This search looks for the share of Co replaced by Ni that gives GdCo5 (P6/mmm) a maximum atomic spin moment of 6.69 μB ± 0.01 μB. The runs are made with r2SCAN in VASP 6.6.1. The crystal structures used here were relaxed beforehand with PBEsol. Runs are possible only at 0, 40, 60, 80 and 100 %.

The search begins at 80 %, which gives 6.71 μB. This is too high. One run does not show which way to go, so a second run follows at 40 %. It gives 6.64 μB. Joined by a straight line, the last two runs reach the target at about 69 %. So the next run is at 60 %, the nearest setting available. It gives 6.68 μB. The run at 60 % gives 6.68 μB, which meets the target. The search took three runs.